Among 9 bismuth-doped crystals, we look for one whose substitution energy equals 1.8 eV, within 0.2 eV, calculating one candidate after another with SevenNet-l3i5 in SevenNet. The following table lists the distance to the site's neighbours for each candidate, taken from earlier calculations.

| candidate | crystal structure | defect | mean distance to neighbours (Å) |
|---|---|---|---|
| Si9Ge | R3m | Bi-doped, cell of 40 atoms | 2.6469 |
| ScAuSn | half-Heusler | Bi-doped, cell of 24 atoms | 2.8841 |
| Cd3Hg2Te5 | R3m | Bi-doped, cell of 30 atoms | 3.0614 |
| Si | diamond | Bi-doped, cell of 32 atoms | 2.6586 |
| SiGeSn2 | P3m1 | Bi-doped, cell of 32 atoms | 2.7583 |
| Ti3NbO8 | Pmm2 | Bi-doped, cell of 24 atoms | 2.2933 |
| Si3Sn | P-4m2 | Bi-doped, cell of 32 atoms | 2.6986 |
| SrHfO3 | I4/mcm | Bi-doped, cell of 40 atoms | 2.2252 |
| Sn3Pb4Se5S2 | Imm2 | Bi-doped, cell of 28 atoms | 3.0137 |

For bismuth-doped crystals, earlier results indicate that the distance to the site's neighbours and the substitution energy mostly move in opposite directions. The search therefore picks candidates by their distance to the site's neighbours.

The search begins with Bi-doped SiGeSn2. Its substitution energy comes out at 0.6 eV. Since the value is too low, the next choice is Bi-doped Si9Ge, with a smaller distance to the site's neighbours of 2.6469 Å. The calculation returns 1.8 eV. This crystal is the one the search looks for, so the search ends here.